For 14 crystals of three elements, the band gap is computed candidate by candidate with PBE in GPAW until one reaches 5.40 eV within 0.10 eV. Structural relaxation was performed with PBEsol before the property calculations. Prior values of mean atomic mass for every candidate are given in the table below.

```
candidate         mean atomic mass (u)
Co2NiPt (I4/mmm)                  92.9
K2SnF6 (P-3)                      34.5
Ga3In5P8 (C2)                     64.4
FeCoNi (Pmm2)                     57.8
CdSO4 (I-4)                       34.7
AuPdSn2 (P-3m1)                  135.2
CsCuO2 (Cmcm)                     57.1
KFeS2 (C2/c)                      39.8
Nb2AsP (P-6m2)                    72.9
Y4S3O3 (Pm)                       50.0
GeSnO4 (I4_1md)                   42.6
SiGe2S6 (C2)                      40.6
Rb3GaO3 (C2/m)                    53.4
HgPbTe2 (R-3m)                   165.7
```

For crystals of three elements, a smaller band gap is mostly found together with a higher mean atomic mass, according to earlier results. Candidates are chosen accordingly.

The first candidate, CsCuO2, gives a band gap of 0.99 eV. The result is too low. Next is a crystal with a lower mean atomic mass: K2SnF6, with 34.5 u. It gives 5.42 eV. This crystal meets the criterion. The search ends after two runs.